**Which share of Cd replaced by Mg gives the target Young's modulus in ZnCdO2 (P3m1)**

At which share of Cd replaced by Mg does the Young's modulus of ZnCdO2 (P3m1) reach 69.8 GPa, to within 2.0 GPa? Calculations with SevenNet-0 in SevenNet 0.13.0 answer this. Runs are possible only at 0, 33.3, 66.7 and 100 %.

First run at 100 %: the result is 118.1 GPa. 66.7 % comes next and gives 102.9 GPa. The opening run, made at the end of the range, came out too high, which left only one direction to search. Still short of the target, so the search continues in the same direction to 0 %, giving 70.4 GPa. This lies close enough to the target of 69.8 GPa, and the search stops after three runs.